**Which of the crystals of the CdI2 type has the wanted density**

Here 8 crystals of the CdI2 type are searched for a density of 3.5 g/cm³, within 0.2 g/cm³. revPBE+D3(BJ) runs in GPAW take them one after another.

Candidates with their known mean atomic mass:

| candidate | mean atomic mass (u) |
|---|---|
| PtS2 | 86.4 |
| TaS2 | 81.7 |
| SnSe2 | 92.2 |
| SnS2 | 60.9 |
| TiS2 | 37.3 |
| PtSe2 | 117.7 |
| ZrS2 | 51.8 |
| TiSe2 | 68.6 |

In earlier results on crystals of the CdI2 type, mean atomic masses and densities mostly rise together: a higher mean atomic mass, a higher density. That guides the choice. TaS2 comes first, with a density of 7.7 g/cm³. Too high. A crystal with a lower mean atomic mass comes next: ZrS2, at 51.8 u. It gives 4.1 g/cm³. A straight line through the last two results puts the target at a mean atomic mass of about 46.8 u. Closest among those left is TiS2 (37.3 u), which gives 3.6 g/cm³. This is the crystal that was looked for.